# Mean nearest-neighbour distance across crystals that contain gallium: search for a target value

I wanted to find which of 10 crystals that contain gallium has a mean nearest-neighbour distance of 1.960 Å, within 0.030 Å, calculating the mean nearest-neighbour distance for one candidate at a time with MACE-MPA-0 in MACE. Below, each candidate is shown with its mean atomic mass, known in advance.

| candidate | mean atomic mass (u) |
|---|---|
| GaIn6SbAs6 (R3m) | 95.00 |
| GaFeSb2O6 (R3) | 46.51 |
| SrAlGaTe4 (I222) | 99.25 |
| GaHO2 (Pa-3) | 25.68 |
| Ga2InSbP2 (I-4m2) | 73.00 |
| AlGa3In2P6 (Cm) | 54.30 |
| Ga2CdSe4 (I-4) | 81.11 |
| ScAlGa2N4 (P3m1) | 33.43 |
| Ga4AsP3 (P-43m) | 55.84 |
| AlGa3InAs5 (Imm2) | 72.56 |

Earlier results for crystals that contain gallium link the two properties: a higher mean atomic mass mostly means a larger mean nearest-neighbour distance. I pick the candidate accordingly.

1. I began with Ga4AsP3, whose mean nearest-neighbour distance I calculated as 2.402 Å.
2. Since the value exceeds the target, I took GaHO2, whose mean atomic mass is lower at 25.68 u. The result was 1.408 Å.
3. Linear estimate: mean atomic mass of about 42.43 u. Nearest remaining candidate: GaFeSb2O6, 46.51 u. Result: 1.967 Å.

That matches the target of 1.960 Å within the tolerance, so this is the crystal I was after.